This memo describes a search among 14 crystals that contain tellurium for one with a minimum direct gap of 1.180 eV, within 0.070 eV. Candidates are calculated one by one with HSE06@PBE in GPAW 26.7.0. Prior to these calculations, all structures were relaxed with LDA. The mean atomic masses of the candidates are known beforehand and are tabulated below.

```
candidate     structure  mean atomic mass (u)
Zn3BeCd4Te8          Pm                   105
Zr2TeSO2           P2_1                    62
Cs2Zn3TeN2       P6/mmm                    77
Na4Ag4TeSe2S       I4mm                    70
Mg3Cd4HgTe8          Pm                   109
ZnTe           wurtzite                    96
Zn8Te2Se3S3        P3m1                    69
Ag2SiTeO6            R3                    47
Ba2YGaTe5        Cmc2_1                   119
Cd3HgTe4          P-43m                   131
CdHg5Te6             C2                   157
GaInTe3              Cm                   113
Pb3TeSe2           C2/m                   151
MgZn2Te3           Imm2                    90
```

The selection relies on a trend seen in earlier results for crystals that contain tellurium: those with a higher mean atomic mass mostly have a smaller minimum direct gap.

Starting with ZnTe, the calculation yields a minimum direct gap of 2.423 eV. Since the result exceeds the target, the next candidate should have a higher mean atomic mass. This is Pb3TeSe2 (151 u), which gives 0.510 eV. Using a linear estimate from the last two results, the target corresponds to a mean atomic mass of about 132 u. Cd3HgTe4 is closest with 131 u, and its calculation yields 1.162 eV. This crystal matches the target of 1.180 eV within the tolerance. The search ends after three runs.